At what pressure does the lattice parameter c of Sb2TeS2 (I4/mmm) reach 12.5008 Å, to within 0.0100 Å? We answer this with calculations using PBE+D3 in CP2K. Only the settings 0, 1, 2 and 3 GPa are open to calculation, and no values in between can be tried.

The search opens with a run at 0 GPa, which gives 12.6082 Å. So far the value is too high. Physics gives a clear hint here: pressure usually shortens the lattice parameters. Following that hint, we move to 1 GPa and obtain 12.4976 Å. The search is finished, since this value is close enough to 12.5008 Å. It took two runs. Interpolation between the runs places exactly 12.5008 Å at about 0.97 GPa.